This search targets an in-plane stress of -11.1 GPa (within 1.0 GPa) for Zr3VC4 (Pm-3m), varying the biaxial strain in the (110) plane. All runs use r2SCAN in VASP 6.6.1. Runs can be performed at -2, -1, +1 and +2 %, but not at any intermediate setting.

Our first run is at +1 % and gives 5.1 GPa.

So far the value is too high. We know that more stretching needs more tensile stress, so the search continues with -2 % and obtains -11.3 GPa.

The result falls within the tolerance, and no further runs are needed.

By interpolation, the setting for exactly -11.1 GPa is close to -1.96 %.